We want a density of 6.291 g/cm³ for Ti3Nb3C4 (P-3m1), within 0.020 g/cm³. The setting to change is the pressure. All runs are MACE-MPA-0 calculations in MACE 0.3.16. We can only run the calculation at 0, 2.5, 5 and 10 GPa. No other settings are available.

We start at 5 GPa. The result is 6.151 g/cm³.

With the value too low, and knowing that pressure raises the density, we choose 10 GPa. This run gives 6.300 g/cm³.

This is close enough to 6.291 g/cm³. The search ends after two runs.